To find a band gap of 0.56 eV, within 0.10 eV, among 13 crystals of space group P-4m2, I ran rev-vdW-DF2 calculations in CP2K 2026.2 for one candidate after another.

Earlier calculations provide the mean nearest-neighbour distance for every candidate, as shown in the following table.

| candidate | mean nearest-neighbour distance (Å) |
|---|---|
| Nb3SnS8 | 2.5098 |
| GeC3 | 1.7322 |
| Cd2SeS | 2.6008 |
| InAlSb2 | 2.7481 |
| AlBN2 | 1.7023 |
| GaInAs2 | 2.5564 |
| Ba3Zr3In2C2 | 2.6647 |
| GaAlN2 | 1.9209 |
| AlInBi2 | 2.8470 |
| Li2NbSe2 | 2.5807 |
| GaAlP2 | 2.3795 |
| GaInP2 | 2.4475 |
| Li2ZnCdAs2 | 2.6497 |

Earlier results for crystals of space group P-4m2 show that those with a larger mean nearest-neighbour distance mostly have a smaller band gap, and this is used to guide the choice of candidates.

1. For the first candidate, InAlSb2, the band gap comes out as 0.25 eV.
2. That is too low, so the next candidate should have a smaller mean nearest-neighbour distance: Li2ZnCdAs2, at 2.6497 Å. It gave 0.00 eV.
3. For Li2ZnCdAs2, the outcome departed from the target instead of approaching it, indicating that the mean nearest-neighbour distance is only a rough guide. Since the result is below the target, I chose a crystal with a smaller mean nearest-neighbour distance, namely GaInP2 (2.4475 Å), which gave 0.61 eV.

The result agrees with 0.56 eV, which identifies this crystal as the one sought.